## Biaxial strain in the (001) plane and the strain normal to the plane of TaAlO4 (C2/m)

For TaAlO4 (C2/m), the biaxial strain in the (001) plane is sought that gives a strain normal to the plane of 0.483 % to within 0.090 %. Each setting is evaluated with PBE in VASP 6.6.1. Because the runs were restricted to -1.5, -0.75, +0.75 and +1.5 %, intermediate settings are not considered here.

At -1.5 %, the initial calculation yields 0.945 %. It is known that a crystal that is stretched in a plane usually gets thinner across it. With the current value too high, the search therefore continues at -0.75 %, where the result is 0.459 %.

That value is acceptable, and the search is complete. From interpolation between the runs, a value of exactly 0.483 % is expected at about -0.787 %.